A maximum lasting d-shell moment of 0.61 μB, within 0.10 μB, is the target for a search among 9 crystals that contain vanadium. Each candidate is calculated in turn with PBEsol+DMFT in w2dynamics 1.1.5 on the bands of Quantum ESPRESSO 7.5. The calculations were performed on structures relaxed in advance with PBEsol. The calculations assume a paramagnet at 600 K.

For each candidate, the maximum instantaneous d-shell moment has been obtained in earlier calculations. The values are as follows.

| candidate | structure | max. instantaneous moment of a d shell (μB) |
|---|---|---|
| TiTaVC3 | Imm2 | 1.75 |
| MgVS2 | C2/m | 3.05 |
| VFe3 | Cu3Au type | 1.89 |
| VCu2 | Immm | 2.04 |
| VSnO2 | R-3m | 2.16 |
| VB | Cmcm | 1.76 |
| TaVSe5 | P-1 | 2.04 |
| VAu4 | C2/m | 3.00 |
| NbV3C4 | Pm-3m | 1.74 |

For crystals that contain vanadium, earlier results indicate that the maximum lasting d-shell moment is mostly larger where the maximum instantaneous d-shell moment is larger. Candidates are chosen accordingly.

A value of 0.16 μB is calculated for the first candidate, NbV3C4. A larger maximum instantaneous d-shell moment is sought because the last value is too low. The candidate VFe3 (1.89 μB) is taken and gives 0.65 μB. The crystal sought is thereby found, and no further candidates are examined.